Which of the crystals of space group R-3m has the wanted linear thermal expansion coefficient at 300 K

Search among 8 crystals of space group R-3m for a linear thermal expansion coefficient at 300 K of 9.59 ×10⁻⁶/K, tolerance 0.50 ×10⁻⁶/K. Each candidate run separately with PET-OMAD-S in UPET.

Earlier calculations give the bulk modulus of each candidate. They are listed below.

```
candidate  bulk modulus (GPa)
AgSbTe2                 53.71
SrHgO2                  60.33
CdSnSe2                 59.46
CaHgO2                  74.20
BaHgO2                  49.73
ZrTi2B6                229.79
LiYTe2                  29.77
ZrTiN2                 242.47
```

Among crystals of space group R-3m, earlier results link a higher bulk modulus to a smaller linear thermal expansion coefficient at 300 K in most cases. The choice follows this. ZrTi2B6 first. Result: 3.99 ×10⁻⁶/K. Too low a result points to a lower bulk modulus, and SrHgO2, at 60.33 GPa, is calculated next, yielding 9.88 ×10⁻⁶/K. This is the crystal we were looking for. The search ends.